For AlSb (zinc blende), the strain along [110] under uniaxial stress giving a uniaxial stress of -1.60 GPa within 0.10 GPa is located with SevenNet-0 calculations in SevenNet. Only -3, -1.5, +1.5 and +3 % are supported as settings for new runs.

At +3 %, a value of 1.38 GPa is obtained.
It is known that more stretching needs more tensile stress. With the current value too high, +1.5 % was therefore chosen next, and 0.70 GPa was obtained.
A straight line through the last two runs reaches the target at about -3.6 %. The nearest available setting is -3 %, which gives -1.61 GPa.
With this, -1.60 GPa is matched within the tolerance after three runs, and the search is closed.